The task is to determine the biaxial strain in the (001) plane that brings the minimum direct gap of Si5GeN8 (Pm) to 5.441 eV ± 0.010 eV, by calculations with HSE06@PBE in GPAW 26.7.0. The structures used here are those obtained by relaxation with PBE. Runs can be performed at -1.5, -0.75, 0, +0.75 and +1.5 % and at no other settings.

The search begins at 0 %, which gives 5.603 eV. Since the value is too high and one run cannot indicate the direction, +1.5 % is tried next and gives 5.437 eV. The search ends here, after two runs. The result is within the tolerance. Exactly 5.441 eV would correspond, by interpolation, to about +1.464 %.